**Hunting through crystals that contain nickel for a target Young's modulus**

Among 13 crystals that contain nickel, I looked for a Young's modulus of 51.3 GPa to within 8.0 GPa, calculating one candidate at a time with PET-OMat-S in UPET 0.3.1. Earlier calculations already give the volume per atom of each candidate, and I have collected them in the table below.

```
candidate    structure  volume per atom (Å³)
Ni4Hg3Sn3         P2/m                18.300
ZnNi2Pb        Heusler                14.850
Co3Ni2           P-3m1                10.790
NbAlNiCu          P4mm                13.611
NiIrW2            Pmmm                14.369
Zn2NiAuGe2         R3m                17.219
Al4NiAg3            R3                15.691
Al2NiRu         P4/mmm                12.864
Ni3Pd5            Cmm2                13.768
Ni4RuSi10         Immm                13.664
MnFe2Ni7Pt2       Pmmm                12.029
NiW2            I4/mmm                14.582
MnCoNiPt        P4/mmm                12.552
```

To pick the next candidate, I leaned on a pattern seen in earlier results for crystals that contain nickel: where the volume per atom is larger, the Young's modulus is mostly lower. I began with MnCoNiPt and got 228.7 GPa. Since the value is too high, I chose Zn2NiAuGe2, with a volume per atom of 17.219 Å³, which is larger. The result is 51.7 GPa. So this is the crystal the search was meant to find.